Here the question is which crystal among 12 crystals of space group P6/mmm reaches a volume per atom of 13.9 Å³, within 0.5 Å³. We calculate the volume per atom candidate by candidate with PBE in VASP 6.6.1. The mean atomic mass of every candidate is known in advance and is given in the following table.

```
candidate  mean atomic mass (u)
BeTe2                      88.1
GaCo                       64.3
Ti3O4                      29.7
Ru4B                       83.0
ScTa2                     135.6
Sc2ZrAs3                   67.7
PdGe5                      78.3
TbW                       171.4
Sn2Sb2Te                  121.7
Ti2Tl                     100.0
Ir4Mo                     173.0
CrB2                       24.5
```

For crystals of space group P6/mmm, earlier results suggest that a higher mean atomic mass mostly goes with a larger volume per atom. This trend helps us decide which candidate to try next.

The first candidate is Sn2Sb2Te, and the calculation gives 32.8 Å³. The result lies above the target. Following the rule of thumb, we pick a crystal whose mean atomic mass is lower, namely CrB2 (24.5 u), and obtain 7.5 Å³. From the last two results, a linear estimate gives a mean atomic mass of roughly 49.1 u. Among the candidates left, GaCo is nearest with 64.3 u. The result is 14.5 Å³. Too high. A crystal with a lower mean atomic mass should bring us closer, so we try Ti3O4 with 29.7 u, which gives 13.8 Å³. This is the crystal we wanted, found after four runs.